Which of these 10 crystals of space group I-4m2 has a bulk modulus of 166.64 GPa, within 5.00 GPa? We calculate the bulk modulus one candidate at a time, using MACE-MPA-0 in MACE 0.3.16. Earlier runs already give the mean nearest-neighbour distance for all candidates. See the table.

```
candidate   mean nearest-neighbour distance (Å)
TaNbAl2O8                                1.7985
LuNbSiGeO8                               1.7758
LaGdSi4                                  2.6124
LaNbGe2O8                                1.8612
MgTi2Ga                                  2.8082
LuNbSi2O8                                1.7288
ErTaO4                                   2.0254
Cd5TeSe2S2                               2.6621
TaSi2BiO8                                1.7536
BaFeCoAs2                                2.5377
```

In earlier results for crystals of space group I-4m2, mean nearest-neighbour distance and bulk modulus mostly move in opposite directions. A larger mean nearest-neighbour distance points to a lower bulk modulus. The next candidate is picked on that basis.

Start: TaNbAl2O8, with a bulk modulus of 226.64 GPa.

The result is above target. We move to a larger mean nearest-neighbour distance and pick BaFeCoAs2 (2.5377 Å). Result: 87.51 GPa.

Linear estimate from the last two results: mean nearest-neighbour distance near 2.1173 Å. Closest remaining candidate: ErTaO4, at 2.0254 Å. Result: 167.34 GPa.

This is the crystal in question, and the search is done.